Among 12 crystals of two elements, which one has a Drude plasma energy of 6.510 eV, within 0.100 eV? PBE calculations in GPAW 26.7.0 are run for one candidate at a time.

The Fermi velocity of each candidate is known from earlier calculations. The table lists them.

| candidate | mean Fermi velocity (×10⁵ m/s) |
|---|---|
| FePt (P4/mmm) | 4.995 |
| CoAs (NiAs type) | 4.466 |
| Al2Ir (P4/mmm) | 8.354 |
| CuIr (WC type) | 2.947 |
| Co2Cu (CdI2 type) | 3.983 |
| Fe3Pd (Cu3Au type) | 3.028 |
| HfC2 (P6/mmm) | 8.856 |
| NbPd3 (I4/mmm) | 4.406 |
| AuPt (P4/mmm) | 4.867 |
| Al2Au (antifluorite) | 11.005 |
| Pd2Si (I4/mmm) | 7.143 |
| TaNi2 (I4/mmm) | 4.100 |

For crystals of two elements, Fermi velocity and Drude plasma energy mostly rise together: a higher Fermi velocity, a higher Drude plasma energy. This guides which candidate comes next. First candidate: Co2Cu, with 6.245 eV. Too low, so the search moves to a higher Fermi velocity. CoAs has 4.466 ×10⁵ m/s and gives 5.527 eV. For CoAs, the value moved the wrong way. The Fermi velocity is not the only factor. The search goes on. With the result too low, Pd2Si came next because of its higher Fermi velocity (7.143 ×10⁵ m/s). It gave 6.754 eV. Above the target. A lower Fermi velocity is needed, so FePt comes next, with 4.995 ×10⁵ m/s. Its result is 6.506 eV. That matches 6.510 eV. Search done after four runs.